The task is to find, among 11 crystals that contain bismuth, a crystal whose bulk modulus is 43.99 GPa within 5.00 GPa. The calculations use MACE-MPA-0 in MACE. They are done one candidate at a time.

Earlier calculations give the mean nearest-neighbour distance of each candidate. The table lists these values.

| candidate | mean nearest-neighbour distance (Å) |
|---|---|
| AlGaBi2 (P3m1) | 2.77 |
| AlGa2InBi3As (Cm) | 2.66 |
| LaGa2BiO6 (P-3m1) | 2.03 |
| Na2SnBiAsS6 (P3) | 2.55 |
| AlBiO3 (cubic perovskite) | 2.06 |
| Ba2ScBiO6 (Fm-3m) | 2.29 |
| Ni5CuBi2 (Amm2) | 2.56 |
| Li4Fe4BiAs3 (P4mm) | 2.52 |
| KRu2BiO6 (P4/mmm) | 2.14 |
| Gd2Bi4IClO8 (I4/mmm) | 2.44 |
| Sr2AlBiO6 (P4/mmm) | 2.12 |

Earlier results for crystals that contain bismuth show a trend. Those with a larger mean nearest-neighbour distance mostly have a lower bulk modulus. We use this to guide the choice. We calculate Ni5CuBi2 first. Its bulk modulus is 99.93 GPa. Above the target, so we move to a larger mean nearest-neighbour distance. AlGaBi2 (2.77 Å) yields 44.54 GPa. This is the crystal we were looking for. Its result matches the target, 43.99 GPa.